**Sb (R-3m): adjusting the shear strain between [0001] and [1-100] to reach a given mean nearest-neighbour distance**

In this exercise we ask at which shear strain between [0001] and [1-100] the mean nearest-neighbour distance of Sb (R-3m) reaches 2.9174 Å, within 0.0010 Å. We answer the question with LDA calculations in SIESTA. For this task, the runs have been set up at 0, +2.25, +4.5 and +6.75 % and at no other settings.

Our first run is at 0 %, and it comes out at 2.9279 Å. Since the first run already sat at an end of the range and came out too high, the search can only move the other way. +2.25 % gives 2.9172 Å. The result is within the accepted tolerance, so we can stop. For an exact value of 2.9174 Å, interpolation between the runs gives a setting of about +2.21 %.